### A target Young's modulus among crystals of the Cu3Au type that contain indium

We search 8 crystals of the Cu3Au type that contain indium for a Young's modulus of 34.7 GPa within 3.0 GPa, calculating each candidate separately with PET-MAD-S 1.6 in UPET 0.3.1. From earlier calculations, the mean nearest-neighbour distance of every candidate is known:

```json
[
  {"candidate": "ZrIn3", "mean nearest-neighbour distance (Å)": 3.1637},
  {"candidate": "InAg3", "mean nearest-neighbour distance (Å)": 2.9655},
  {"candidate": "NaIn3", "mean nearest-neighbour distance (Å)": 3.2872},
  {"candidate": "InPt3", "mean nearest-neighbour distance (Å)": 2.8394},
  {"candidate": "BaIn3", "mean nearest-neighbour distance (Å)": 3.5297},
  {"candidate": "Al3In", "mean nearest-neighbour distance (Å)": 2.9555},
  {"candidate": "InCu3", "mean nearest-neighbour distance (Å)": 2.6948},
  {"candidate": "YIn3", "mean nearest-neighbour distance (Å)": 3.2618}
]
```

Earlier results for crystals of the Cu3Au type that contain indium show that those with a larger mean nearest-neighbour distance mostly have a lower Young's modulus. This guides the choice among the candidates. For Al3In, the first candidate, the calculation yields 42.1 GPa. Since the value is too high, we move to a larger mean nearest-neighbour distance and calculate InAg3 (2.9655 Å), which yields 57.0 GPa. Against the rule of thumb, InAg3 lands further from the target. The mean nearest-neighbour distance alone does not decide the outcome. Since the value is too high, we move to a larger mean nearest-neighbour distance and calculate ZrIn3 (3.1637 Å), which yields 35.2 GPa. With this result inside the tolerance, the search is complete.